Among 12 crystals that contain gallium, one with a band gap of 5.533 eV, within 0.200 eV, is sought. Candidates are calculated one at a time with HSEsol in VASP. The geometries come from an earlier relaxation with PBEsol. Each candidate's mean atomic mass, known beforehand, is given below.

```
candidate   structure  mean atomic mass (u)
ScGaO3            R3c                    33
AlGaIn2O6       P-6m2                    42
GaIn2Cu3O6      P-3m1                    49
Ga3Sb2As         P3m1                    88
Y6ScGaN8         C2/m                    48
Ga6SbAsP4          Pm                    62
GaIn2BiO6          R3                    60
Ga2O3            R-3c                    37
Sc2GaInO6          Cm                    37
Ga2CdTe4          I-4                   109
Al3GaO6            R3                    25
Ga4PN3          P-43m                    44
```

Since earlier results for crystals that contain gallium mostly pair a higher mean atomic mass with a smaller band gap, the search is steered accordingly. Starting with Sc2GaInO6, the result is 4.405 eV. Since the result is too low, Al3GaO6 is taken next, with its lower mean atomic mass of 25 u. It gives 6.645 eV. The last two results, joined by a straight line, point to a mean atomic mass of about 31 u. Of the remaining crystals, ScGaO3, with 33 u, is closest and gives 5.587 eV. This crystal matches the target, and the search ends here.